I wanted to find, among 13 films with (100) faces, one with an electron affinity of 2.56 eV give or take 0.10 eV. Each candidate was calculated in turn with r2SCAN in GPAW 26.7.0. I collected the band gap of the candidates from earlier calculations in this table:

```
candidate,crystal structure,film,band gap (eV)
Zn3TeSeS(100),Imm2,6.1 Å,2.0
Li2GePbS4(100),I-42m,16.2 Å,2.2
Cs2S3(100),Cmc2_1,11.4 Å,1.8
SiGe2(100),Imma,"4.0 Å, H-capped",2.4
HfSnO4(100),Cmmm,10.2 Å,1.7
SrBrF(100),P4/nmm,6.3 Å,4.4
KH2N(100),P4_2/ncm,5.0 Å,2.6
ZrO2(100),P4_2/nmc,9.0 Å,3.5
AlInP2(100),P-4m2,6.0 Å,0.7
SiO2(100),rutile,12.6 Å,5.7
Sn3TeSe2(100),Immm,8.7 Å,0.6
Si3Ge(100),Pmn2_1,"3.9 Å, H-capped",3.2
CdSb2(100),Pna2_1,22.7 Å,1.0
```

I chose the next candidate using a trend from earlier results: for films with (100) faces, a larger band gap mostly means a smaller electron affinity.

First I calculated SrBrF(100) and got 1.25 eV. That is too low. The next candidate has a smaller band gap. It is Si3Ge(100), at 3.2 eV, and it gives 2.54 eV. This crystal is the one I was searching for.